**Ga4GeO8 (C2/m): setting the minimum direct gap by pressure**

The question is which pressure brings the minimum direct gap of Ga4GeO8 (C2/m) to 1.48 eV, within 0.04 eV. Calculations with BLYP in SIESTA answer it. Runs are possible only at 0, 3, 6 and 12 GPa.

The first run, at 6 GPa, gives 1.89 eV.
The value is too high, and one run gives no direction. So the next run is at 12 GPa. It gives 2.31 eV.
A straight line through the last two runs reaches the target near 0.1 GPa. The nearest available setting is 0 GPa. It gives 1.49 eV.
The value falls inside the tolerance. The search took three runs in all.